For a set of 11 crystals of space group P3m1, a candidate with a minimum direct gap of 1.418 eV, within 0.200 eV, was sought. The calculations were performed with VASP and HSE06, one candidate at a time. The atomic positions and cell parameters had been optimized with PBEsol before these calculations were performed. The candidates are listed below together with their known mean atomic mass.

| candidate | mean atomic mass (u) |
|---|---|
| ZnCd5S6 | 68.3 |
| GaInN2 | 53.1 |
| Zn2HgTeS2 | 87.2 |
| Al2GaSbAs2 | 65.9 |
| CsRbSnF6 | 50.1 |
| AlGa2As2P | 57.9 |
| ZrSiGe2O8 | 32.7 |
| Mg4TiSiO8 | 21.5 |
| Pb6Te2SeS3 | 139.5 |
| Al2BAsP2 | 33.6 |
| HgZnTe2 | 130.3 |

For crystals of space group P3m1, earlier results indicate that the minimum direct gap is mostly smaller when the mean atomic mass is higher. This relation was applied in selecting the candidates.

The search was started with Al2BAsP2, giving 2.032 eV. The value being above the target, the next candidate was CsRbSnF6, which has a higher mean atomic mass (50.1 u). It gave 7.846 eV. With CsRbSnF6, the result departed from the target despite the rule of thumb, so the mean atomic mass is evidently not decisive on its own. The search was then continued. Since the value exceeded the target, Pb6Te2SeS3, with a higher mean atomic mass of 139.5 u, was calculated next, yielding 1.325 eV. Agreement within the tolerance was thereby obtained, and the search among the crystals was ended after three runs.